# CsPbI2Cl (Pmmm): density as controlled by pressure

Using PBE in Quantum ESPRESSO, the pressure was adjusted from run to run to bring the density of CsPbI2Cl (Pmmm) to 5.387 g/cm³, within 0.040 g/cm³. The available settings are limited to 0, 1, 2, 3 and 4 GPa.

Run 1 is at 2 GPa and gives 5.099 g/cm³.

It is known that pressure raises the density. As the value at this point was too low, 4 GPa was chosen next and returned 5.488 g/cm³.

With 2 GPa and 4 GPa on either side of the target, 3 GPa is chosen in between, yielding 5.306 g/cm³.

The search ends without a match. The target of 5.387 g/cm³ lies between the results for 3 GPa and 4 GPa, which are neighbours among the available settings, yet both are outside the tolerance. 3 GPa comes closest with 5.306 g/cm³. Interpolating linearly gives roughly 3.4 GPa.